The search here runs through 10 crystals of space group I4/mmm, looking for a maximum atomic spin moment of 3.5 μB within 0.2 μB. Each candidate is calculated in turn with PBE+U, using VASP 6.6.1.

As a starting point, here is the volume per atom of each candidate from earlier calculations.

```
candidate    volume per atom (Å³)
Ba2CrRuO6                    13.1
BaLa2Fe2O7                   13.7
Sr5Mn2BiO10                  14.6
Gd3Ag4Si6                    19.5
La2V3Ag2O10                  12.5
SrCo6O8                      14.1
K2MnHgF6                     17.3
EuCuC4                       13.8
Rb2FeCuF6                    16.1
GdYNi2P8                     18.6
```

A useful pattern holds for crystals of space group I4/mmm in earlier results: a larger volume per atom mostly comes with a larger maximum atomic spin moment.

Starting with La2V3Ag2O10, the calculation gives 1.0 μB. To bring the value up, a crystal with a larger volume per atom is chosen: Rb2FeCuF6, at 16.1 Å³. It gives 4.3 μB. A linear estimate aims at a volume per atom of about 15.2 Å³, and Sr5Mn2BiO10, at 14.6 Å³, is the nearest candidate remaining. It gives 3.6 μB. This is the crystal the search was looking for, found after three runs.